The question was which of 9 crystals of two elements had a density of 8.118 g/cm³, within 0.400 g/cm³. The density was calculated for one candidate at a time with AM05 in VASP 6.6.1.

The following table gives the known mean atomic mass of each candidate.

```
candidate,structure,mean atomic mass (u)
CoGe2,rutile,68.1
Al2Pd,P-62m,53.5
AuPd,R-3m,151.7
FeNi,CsCl type,57.3
In2Au,CdI2 type,142.2
BaC2,I4/mmm,53.8
NiPt3,Cu3Au type,161.0
HfC,zinc blende,95.3
FeCo,CsCl type,57.4
```

Among crystals of two elements, a higher mean atomic mass had mostly gone with a higher density in earlier results. The choice was guided by this.

First, In2Au was taken, giving a density of 10.493 g/cm³. A candidate with a lower mean atomic mass was needed because the result was too high. HfC, with 95.3 u, gave 10.177 g/cm³. Too high. The search moved to a lower mean atomic mass and chose CoGe2, at 68.1 u, which gave 6.963 g/cm³. The search stopped at this point. Its guiding rule, applied to the results obtained so far, pointed to a mean atomic mass between 68.1 u and 95.3 u. No untried candidate had a mean atomic mass in that interval. The nearest value found was 6.963 g/cm³, for CoGe2.